Searching among crystals of space group P6_3mc for a chosen maximum zone-centre phonon frequency without LO shift

We look for a crystal with a maximum zone-centre phonon frequency without LO shift of 375.5 cm⁻¹, within 20.0 cm⁻¹, among 11 crystals of space group P6_3mc. Each candidate is calculated separately with PET-OMat-S, using UPET 0.3.1.

The table below gives the bulk modulus of each candidate, taken from earlier calculations.

| candidate | bulk modulus (GPa) |
|---|---|
| Si3GeC2 | 136 |
| TaCrAlC | 159 |
| CaCuBi | 47 |
| HfTaFe4 | 110 |
| Na6MnO4 | 49 |
| Al2CuIr | 143 |
| TiRuWC | 243 |
| TaGaC2 | 152 |
| Si2SnC3 | 169 |
| TiGeC2 | 157 |
| La4CdS6O | 67 |

Previous work on crystals of space group P6_3mc indicates that a higher bulk modulus usually accompanies a higher maximum zone-centre phonon frequency without LO shift. This relation helps decide which candidate to try next.

For Si3GeC2, the first candidate, the result is 836.0 cm⁻¹. To bring the value down toward the target, we move to a lower bulk modulus with CaCuBi, whose bulk modulus is 47 GPa. Its result is 206.7 cm⁻¹. A straight line through the last two results puts the target at a bulk modulus of about 71 GPa. Of the candidates left, La4CdS6O (67 GPa) comes nearest, and it gave 357.8 cm⁻¹. Its result matches the target of 375.5 cm⁻¹ within the tolerance, so the search stops after three runs with this crystal.